Target: a surface energy of 0.993 J/m², within 0.030 J/m². Candidates: 15 films that contain gallium. I calculate them one by one with MACE-MPA-0+D3(BJ), in MACE. Earlier calculations give the mean nearest-neighbour distance of each candidate:

<table>
<tr><th>candidate</th><th>crystal structure</th><th>film</th><th>mean nearest-neighbour distance (Å)</th></tr>
<tr><td>Al4GaSb4P(11-20)</td><td>R3m</td><td>6.4 Å</td><td>2.54</td></tr>
<tr><td>Al3GaSbAs3(010)</td><td>Cm</td><td>6.1 Å</td><td>2.45</td></tr>
<tr><td>Al2GaAsP2(11-20)</td><td>P3m1</td><td>5.9 Å</td><td>2.34</td></tr>
<tr><td>GaIn2As3(100)</td><td>I-4m2</td><td>6.3 Å</td><td>2.55</td></tr>
<tr><td>Al4GaP5(100)</td><td>I-4m2</td><td>7.8 Å</td><td>2.32</td></tr>
<tr><td>GaInS3(11-20)</td><td>R3c</td><td>6.4 Å</td><td>2.32</td></tr>
<tr><td>Sr2TaGaO6(100)</td><td>I4/m</td><td>5.5 Å</td><td>2.00</td></tr>
<tr><td>GaInO3(10-10)</td><td>P6_3/mmc</td><td>5.8 Å</td><td>1.97</td></tr>
<tr><td>GaIn2AsP2(010)</td><td>Imm2</td><td>6.1 Å</td><td>2.45</td></tr>
<tr><td>Al3GaIn2N6(10-10)</td><td>P31m</td><td>14.8 Å</td><td>1.92</td></tr>
<tr><td>Ga2GeS(110)</td><td>I-42d</td><td>7.9 Å</td><td>2.39</td></tr>
<tr><td>Sr2GaSbO6(100)</td><td>I4/m</td><td>5.5 Å</td><td>2.02</td></tr>
<tr><td>GaSb(10-10)</td><td>wurtzite</td><td>3.8 Å</td><td>2.65</td></tr>
<tr><td>Ga4InP5(11-20)</td><td>R3m</td><td>5.9 Å</td><td>2.35</td></tr>
<tr><td>Al4GaSb5(11-20)</td><td>R3m</td><td>6.5 Å</td><td>2.64</td></tr>
</table>

For films that contain gallium, I know from earlier results that the surface energy is mostly lower when the mean nearest-neighbour distance is larger. I pick candidates accordingly. I begin with Al4GaSb4P(11-20) and get a surface energy of 0.676 J/m². That is below the target. Next is GaInS3(11-20), with a smaller mean nearest-neighbour distance of 2.32 Å. Result: 0.509 J/m². The rule of thumb fails for GaInS3(11-20): its result moved away from the target. The mean nearest-neighbour distance alone is not enough. I continue. Since the value lies below the target, we take GaInO3(10-10), whose mean nearest-neighbour distance is smaller at 1.97 Å. Its result is 1.010 J/m². So this is the one, and I stop here.